This search concerns Hf3NbO8 (P-4m2): which biaxial strain in the (001) plane gives a mean nearest-neighbour distance of 2.062 Å, within 0.001 Å? Each run is a PET-OMat-S calculation in UPET 0.3.1. The settings available for the runs are -2.25, -1.5, -0.75 and 0 %, and no others.

Run one is at 0 %. It gives 2.064 Å. The current value is too high. From physics, stretching a crystal usually moves its atoms apart. That points us to -0.75 %, and the run gives 2.058 Å. Neither -0.75 % nor 0 % gives a result within the tolerance, although the target of 2.062 Å lies between them and they are neighbours. The better of the two is 0 % with 2.064 Å. A straight line through both results crosses the target near -0.25 %.